Problem: determine the biaxial strain in the (001) plane that gives WMo3Te4S4 (Pm) a mean nearest-neighbour distance of 2.5109 Å ± 0.0020 Å. Method: rev-vdW-DF2, as run in VASP. The admissible settings are -3, -1.5, 0, +1.5 and +3 %, and no values between them are computed.

At 0 %, the starting point, the result is 2.5199 Å.

So far the value is too high. It is known that stretching a crystal usually moves its atoms apart. The search therefore moves to -1.5 %, with the result 2.5108 Å.

The result lies within the tolerance of the target value, and the search stops after two runs.

If the runs are interpolated, the setting that gives exactly 2.5109 Å is about -1.48 %.